### Searching among crystals that contain potassium for a crystal with a prescribed band gap

In this protocol the band gap of 13 crystals that contain potassium is calculated one crystal after the other with WC in SIESTA until one of them reaches 3.50 eV within 0.20 eV.

The table below gives the known mean atomic mass of all candidates.

```
candidate            mean atomic mass (u)
K2TaNbO6 (P4/mmm)                    44.8
KNa2Cl3 (Immm)                       31.9
K3I2Br (P-3m1)                       75.2
KLiCu2Te2 (P-3m1)                    71.4
KLaHf2O6 (Amm2)                      63.1
Rb2KBiF6 (Fm-3m)                     53.3
KCl (rock salt)                      37.3
K4ZnBi2 (C222_1)                     91.4
K2Te (antifluorite)                  68.6
KCaCO3F (P-6m2)                      22.6
K4CdAs2 (R-3m)                       59.8
K2AgP (Cmcm)                         54.3
KMg2Zn2AsO3 (Amm2)                   37.9
```

The choice of candidate follows a trend seen in earlier results for crystals that contain potassium: where the mean atomic mass is higher, the band gap is mostly smaller.

We begin with KCl, and the calculation gives 5.29 eV. Since the result lies above the target, we turn to a crystal with a higher mean atomic mass, namely Rb2KBiF6 at 53.3 u. It gives 4.86 eV. The result is above the target, so we continue with K2Te, a candidate with a higher mean atomic mass (68.6 u), and obtain 2.32 eV. From the last two results on a straight line, the target lies at about 61.5 u in mean atomic mass. The run on KLaHf2O6 (63.1 u) gives 3.39 eV. This crystal thus meets the target within the tolerance, which concludes the search after four runs.